Our aim was to locate the share of Ba replaced by Sr at which Ba2In2O5 (Ima2) has a lattice parameter b of 6.2093 Å, allowing a deviation of 0.0050 Å, and we did this through a series of SevenNet-0 calculations in SevenNet. The set of settings we were able to run comprises 0, 25, 50, 75 and 100 % and nothing else.

The search opened with a run at 100 %, which gave 6.1515 Å.

After the first run, made at an extreme of the range, came out too low, the direction of the search was fixed, and the following run at 50 % produced 6.2115 Å.

That is close enough to the target of 6.2093 Å, and no further runs were needed.

An interpolation between the runs puts the setting for exactly 6.2093 Å at roughly 51.8 %.